The aim is to find the biaxial strain in the (100) plane at which TiNbO4 (Pmn2_1) has a density of 4.867 g/cm³, to within 0.010 g/cm³. Each run uses SevenNet-l3i5 in SevenNet. Calculations are available only at -2.4, -1.2, 0, +1.2 and +2.4 %.

The search begins at 0 %, which gives 4.935 g/cm³.

The value so far is too high. Since stretching a crystal usually lowers its density, the next setting is +1.2 %. It gives 4.870 g/cm³. This meets the tolerance. The search is complete.